### Identification of a crystal with a prescribed band gap among crystals of space group R3m

Among 11 crystals of space group R3m, a crystal with a band gap of 2.842 eV within 0.200 eV is sought. The candidates are calculated one after another with TASK in GPAW 26.7.0. The crystal structures had previously been relaxed with PBEsol.

The mean atomic mass is already known for each candidate and is listed in the following table.

| candidate | mean atomic mass (u) |
|---|---|
| CdSnSeS | 85.5 |
| NaCNO | 16.3 |
| GeSnSeS | 75.6 |
| ZnPbTe2 | 131.9 |
| ZnGeN2 | 41.5 |
| GaBAs2 | 57.6 |
| Al2O3 | 20.4 |
| Y2CoAgBi2 | 127.1 |
| MgZnO2 | 30.4 |
| GaAlP2 | 39.7 |
| HfTiPb2O6 | 73.7 |

Earlier results indicate that, within crystals of space group R3m, the band gap mostly falls as the mean atomic mass rises: those with a higher mean atomic mass have a smaller band gap. The search was directed on this basis.

1. The search is begun with GeSnSeS, giving 0.255 eV.
2. The value is too low, and GaAlP2, having a lower mean atomic mass of 39.7 u, is therefore examined. It gives 2.445 eV.
3. A straight line through the last two results places the target at a mean atomic mass of about 33.2 u. Of the remaining candidates, MgZnO2 comes nearest (30.4 u) and gives 3.225 eV.

After three runs, the search was concluded without a match. A mean atomic mass between 30.4 u and 39.7 u is indicated for the sought crystal by the guiding rule and the data collected, but no untried candidate lies within that range. The nearest result was that of MgZnO2, 3.225 eV.